The aim is to identify, among 15 crystals that contain nitrogen, a crystal with a minimum optical phonon frequency within 6.0 cm⁻¹ of 67.2 cm⁻¹. The minimum optical phonon frequency is obtained with PBEsol+D3 in SIESTA for a single candidate at a time.

The candidates, together with their known mean atomic mass, are as follows:

| candidate | mean atomic mass (u) |
|---|---|
| KNO2 (Imm2) | 21.28 |
| AlN (NiAs type) | 20.49 |
| Al2PN (Cm) | 24.74 |
| CuSbN2 (I-42d) | 53.33 |
| LiNO2 (Imm2) | 13.24 |
| SiBPN4 (R3) | 17.99 |
| In2AsN (P-4m2) | 79.64 |
| MgGeN2 (P3m1) | 31.24 |
| NaNO2 (Imm2) | 17.25 |
| LiZnN (half-Heusler) | 28.78 |
| MgGa2GeN4 (Pmm2) | 36.55 |
| CuAsN2 (I-42d) | 41.62 |
| ZnSiN2 (R3m) | 30.37 |
| Li4NF (I4_1/a) | 10.13 |
| GaInN2 (P3m1) | 53.14 |

The choice follows a trend seen in earlier results for crystals that contain nitrogen, in which a higher mean atomic mass mostly goes with a lower minimum optical phonon frequency.

The first candidate is LiZnN, for which the minimum optical phonon frequency comes out as 368.7 cm⁻¹. Since the value is too high, In2AsN is calculated next, its mean atomic mass (79.64 u) being higher. The result is 58.7 cm⁻¹. As the result falls short of the target, the next candidate should have a lower mean atomic mass. GaInN2, with 53.14 u, gives 101.0 cm⁻¹. A higher mean atomic mass is called for, as the last value was too high. For CuSbN2, with a mean atomic mass of 53.33 u, the calculation gives 63.5 cm⁻¹. Since this result is within the tolerance, the crystal in question is the one looked for.